# Finding the strain along [001] under uniaxial stress that gives Si3GeSnC3 (Pm) a chosen volume per atom

We want the strain along [001] under uniaxial stress at which Si3GeSnC3 (Pm) has a volume per atom of 14.138 Å³, give or take 0.010 Å³, and find it with r2SCAN in VASP 6.6.1. The runs are restricted to -0.75, 0, +0.75 and +1.5 %. No other settings can be used.

We start at +0.75 %, which gives 14.081 Å³.

So far the result is too low, and we know that stretching a crystal usually gives it more volume. That points to +1.5 % as the next setting. It gives 14.143 Å³.

That is within the tolerance, and the search is complete.

If we interpolate between the runs, exactly 14.138 Å³ corresponds to about +1.440 %.